## Target in-plane stress for TaRuPb2O6 (P4/mmm) and the biaxial strain in the (110) plane that gets there

This search looks for the biaxial strain in the (110) plane giving TaRuPb2O6 (P4/mmm) an in-plane stress of 5.14 GPa, with a tolerance of 0.60 GPa. Each run is an r2SCAN calculation in VASP. Only -2, -1, +1 and +2 % are on offer as run settings.

Starting at +1 %, the result is 2.83 GPa.
Because more stretching needs more tensile stress, and the current value is too low, +2 % is the setting to try next. It gives 5.45 GPa.
Inside the tolerance, so no further runs are needed. Two runs in all.